Which of 10 crystals of space group Fmm2 that contain oxygen has a density of 3.9 g/cm³, within 0.2 g/cm³? We calculate the density for one candidate at a time with PBEsol in VASP.

The mean atomic mass of each candidate is already known and is listed below.

| candidate | mean atomic mass (u) |
|---|---|
| Ca12Bi2Sb3PO3 | 63.96 |
| ZrSi3O8 | 25.29 |
| Ca12BiSb3P2O3 | 55.48 |
| La3GeN3O2 | 62.60 |
| TiSi3O8 | 21.68 |
| Al4TeSeO2 | 43.31 |
| Lu3GeN3O2 | 74.62 |
| HfSi3O8 | 32.56 |
| Si3SnO8 | 27.58 |
| Li4CuAgAu2O4 | 54.76 |

Within crystals of space group Fmm2 that contain oxygen, earlier results show the mean atomic masses and densities mostly rising together, with a higher mean atomic mass usually meaning a higher density. This is what guides our choice.

For the first candidate, Si3SnO8, the calculation gives 2.3 g/cm³. The result is below the target, so we pick a crystal with a higher mean atomic mass. Al4TeSeO2, at 43.31 u, gives 3.2 g/cm³. A linear estimate from the last two results places the target near a mean atomic mass of 55.54 u. The closest remaining candidate is Ca12BiSb3P2O3, at 55.48 u, which gives 3.8 g/cm³. This is the crystal we were looking for, and the search ends here.